Calculations with PET-OMat-S in UPET 0.3.1 are used to find at which share of In replaced by Al the longitudinal speed of sound of InN (zinc blende) comes to 8.33 km/s, within 0.30 km/s. Runs could be performed at 0, 25, 50, 75 and 100 % and at no other settings.

The search begins at 100 %, which gives 10.59 km/s. With the first run placed at the extreme end of the range and its result too high, the search could only move in one direction. 50 % was therefore tried next, giving 6.95 km/s. By a linear estimate from the last two runs, the target lies at about 69 %. At 75 %, the nearest setting available, the value is 8.35 km/s. Since this is within the tolerance of the target value, the search was complete after three runs.